Out of 10 crystals that contain cadmium, we wanted the one whose maximum atomic spin moment is 4.12 μB, give or take 0.10 μB. Each candidate was calculated in turn with PBE, using VASP. The table below lists the mean nearest-neighbour distance for each candidate, as known from earlier calculations.

```
candidate           mean nearest-neighbour distance (Å)
Cd3CoCu3Ag (P4mm)                                 2.682
CdFe4GeO8 (F-43m)                                 1.961
CdCuC2O6 (R-3)                                    1.486
Mn2ZnCdTe4 (R3m)                                  2.733
EuCd2SbAs (P3m1)                                  2.903
Mg2Zn2CdCuO6 (Cm)                                 2.003
TiMnCd2O6 (P4/mmm)                                2.047
CdCu2SiO4 (P-3m1)                                 1.913
MnCdS2 (Cm)                                       2.437
Mn2CdTe3 (P-6m2)                                  2.924
```

Earlier results for crystals that contain cadmium show that those with a larger mean nearest-neighbour distance mostly have a larger maximum atomic spin moment. That gives a sensible way to choose which candidate to try.

1. The first candidate is CdFe4GeO8, and its maximum atomic spin moment comes out at 3.82 μB.
2. This is less than the target, which points toward a larger mean nearest-neighbour distance. TiMnCd2O6, with 2.047 Å, gives 2.63 μB.
3. This time the rule of thumb failed: TiMnCd2O6 ended up further from the target. Clearly there is more to it than the mean nearest-neighbour distance, but the search continues. Since the value falls short, the next candidate is MnCdS2, whose mean nearest-neighbour distance of 2.437 Å is larger. The result is 4.18 μB.

That is close enough to 4.12 μB, so the search stops with this crystal.